Setting the share of La replaced by Y to match a wanted lattice parameter a for La3NbO7 (Cmcm)

At what share of La replaced by Y does La3NbO7 (Cmcm) reach a lattice parameter a of 10.691 Å, to within 0.007 Å? To find out, we run MACE-MPA-0 calculations in MACE 0.3.16 at several settings. Only the following settings are available for runs: 0, 33.3, 50, 83.3 and 100 %.

The first run, at 0 %, gives 11.190 Å. With the first run at the end of the range already too high, every remaining candidate lies on one side. The workflow picks 50 % and obtains 10.899 Å. A linear estimate from the last two runs suggests 86 %. The nearest setting on offer is 83.3 %, and it gives 10.706 Å. That moved in the right direction, though not far enough. The next run is at 100 %, further on, and gives 10.670 Å. The closest result is 10.706 Å, from 83.3 %, but it is still outside the tolerance. The target 10.691 Å lies between the results for the neighbouring settings 83.3 % and 100 %, and a linear estimate places it at about 90 %.